At which share of Ga replaced by Al does Ga5SbP4 (Imm2) attain a mean nearest-neighbour distance of 2.4357 Å, within 0.0030 Å? The question was addressed by a series of GFN1-xTB calculations in tblite 0.8.0. Runs can be carried out at 0, 20, 60, 80 and 100 % and at no other settings.

At 0 %, the first calculation yielded 2.4522 Å. The first run was made at the extreme end of the available settings, and its result was too high. Only settings on one side therefore remain, and 60 % was taken next. It gave 2.3992 Å.

Joining the last two results by a straight line puts the target at roughly 19 %. At 20 %, the nearest available setting, the result was 2.4354 Å. This is within the tolerance of the target, and the search was ended after three runs.